Selecting one of the crystals that contain indium by its mean nearest-neighbour distance

This memo covers a search through 11 crystals that contain indium for a mean nearest-neighbour distance of 2.31 Å, with a tolerance of 0.03 Å. I run r2SCAN calculations in the unnamed plane-wave code on one candidate at a time. I start from the mean atomic mass, which is available for all candidates:

| candidate | mean atomic mass (u) |
|---|---|
| AlGaIn2Se6 (R3) | 80 |
| Sc2InN3 (I4/mmm) | 41 |
| InCu7 (Fm-3m) | 70 |
| Al2In2P3N (P3m1) | 49 |
| In6Sb3AsP2 (Pmm2) | 99 |
| ScAl2InO6 (P2_1/c) | 31 |
| AlIn5SbAs3P2 (P1) | 84 |
| LiLaIn6 (P4/mmm) | 104 |
| GaIn2As2P (P3m1) | 80 |
| Y4InCu3 (Im-3m) | 83 |
| GaIn4Sb3As2 (Cm) | 104 |

I picked the candidate using earlier results for crystals that contain indium, where the mean nearest-neighbour distance is mostly larger when the mean atomic mass is higher.

For InCu7, the first candidate, I get 2.62 Å. The value lies above the target, which points to a lower mean atomic mass. The next candidate is Al2In2P3N, with 49 u, and it yields 2.31 Å. The result meets the target value 2.31 Å, so this is the crystal I was looking for.